Search over strain along [111] under uniaxial stress for a target maximum zone-centre phonon frequency without LO shift of Si (diamond)

Task: find the strain along [111] under uniaxial stress at which Si (diamond) has a maximum zone-centre phonon frequency without LO shift of 514.2 cm⁻¹ (tolerance 0.8 cm⁻¹). Calculations are run with PBE in VASP. Runs are possible only at the following settings: -2, -1, 0, +1 and +2 %.

The search begins at -1 %, which gives 508.7 cm⁻¹.

This is too low. The direction is not known from one run, so a second run is made at -2 %. It gives 514.5 cm⁻¹.

This falls within the tolerance, so no further settings were tried.